In this exercise, we look for the biaxial strain in the (0001) plane at which Ge3N4 (P31c) has a density of 5.32 g/cm³, to within 0.01 g/cm³. The calculations use PBEsol in the unnamed plane-wave code. The settings you can choose from are -2.4, -1.6, -0.8 and 0 %, and nothing in between can be run.

The calculation at -2.4 % comes out at 5.38 g/cm³.

At this point the result is too high, and stretching a crystal usually lowers its density. The search therefore continues with -1.6 %, which yields 5.32 g/cm³.

This meets the target: at -1.6 % the result is 5.32 g/cm³, after two runs in total.